**The share of Ba replaced by Sr required for a set density in Ba2H3Se6N (P-62m)**

Problem: find the share of Ba replaced by Sr for which the density of Ba2H3Se6N (P-62m) equals 4.109 g/cm³ within a tolerance of 0.006 g/cm³. Calculations use PBE in the unnamed plane-wave code. Consider only 0, 25, 50, 75 and 100 %, since runs at any other setting are not possible here.

At 50 %, the calculation yields 4.162 g/cm³.

This is too high. One run does not show which direction lowers the value, so a second run is made at 100 %. It gives 4.109 g/cm³.

The tolerance is satisfied, and the search is complete.